The share of P replaced by As is sought at which AlGa2P3 (Cc) has a mean nearest-neighbour distance of 2.4499 Å, within 0.0050 Å, using calculations with PBEsol in VASP. No settings other than 0, 16.7, 50, 83.3 and 100 % were accessible to the calculations.

A first calculation at 50 % gives 2.3805 Å. With the value too low and only one run so far, a second run at 83.3 % is needed. It yields 2.4136 Å. The last step went the right way but not far enough, so the next run is at 100 %. It gives 2.4503 Å. This is close enough to the target, and three runs suffice.